To find a crystal among 10 crystals with the rock-salt structure that contain arsenic with a shear modulus of 35.8 GPa (within 1.0 GPa), I calculated candidates one at a time using MACE-MPA-0 in MACE. From earlier calculations, the formation energy of each candidate is already known:

| candidate | formation energy (eV/atom) |
|---|---|
| YAs | -1.56 |
| InAs | -0.05 |
| LaAs | -1.57 |
| AlAs | -0.22 |
| AsSe | 0.11 |
| AsS | 0.22 |
| TiAs | -0.86 |
| ScAs | -1.37 |
| AsTe | 0.07 |
| GaAs | -0.06 |

Among crystals with the rock-salt structure that contain arsenic, a higher formation energy mostly goes with a lower shear modulus, at least in earlier results. That is a useful guide here. I began with AsS and got a shear modulus of 19.7 GPa. That is too low, so a crystal with a lower formation energy comes next: TiAs, whose formation energy is -0.86 eV/atom. It gives 71.7 GPa. The last two results, joined by a straight line, reach the target at a formation energy of about -0.11 eV/atom. So next is GaAs, with -0.06 eV/atom, giving 35.4 GPa. It falls within the tolerance, so the crystal has been found.